Finding a target ionisation energy among films that contain sulfur

I looked for a crystal with an ionisation energy of 4.60 eV, within 0.06 eV, among 8 films that contain sulfur, working through them one at a time with PBEsol+D3(BJ) in VASP. For the structures, I took the ones previously relaxed with PBE. Each candidate's band gap was already available from earlier calculations, and the table below lists them.

```
candidate          crystal structure    film  band gap (eV)
Zn2SeS(10-10)                 P6_3mc  10.3 Å           1.52
Al2CS(11-20)                     R3m   8.7 Å           0.58
Mg6Te2SeS3(10-10)               P31m  12.8 Å           2.45
K2Ge2CS(11-20)                  P3m1   7.0 Å           0.33
ZnS(10-10)                  wurtzite   6.7 Å           2.29
Cd2SeS(11-20)                   P3m1   6.4 Å           1.81
Ga2SeS2(100)                    Imm2   3.7 Å           2.43
CdZnS2(11-20)                    R3m   8.0 Å           1.89
```

The choice was guided by earlier results for films that contain sulfur, where those with a larger band gap mostly also have a higher ionisation energy.

My first choice was Zn2SeS(10-10), and its ionisation energy turned out to be 5.61 eV.

Since the result was above the target, I moved to Al2CS(11-20), with a smaller band gap of 0.58 eV, and got 4.64 eV.

That makes this crystal the one being looked for, and the search stops here.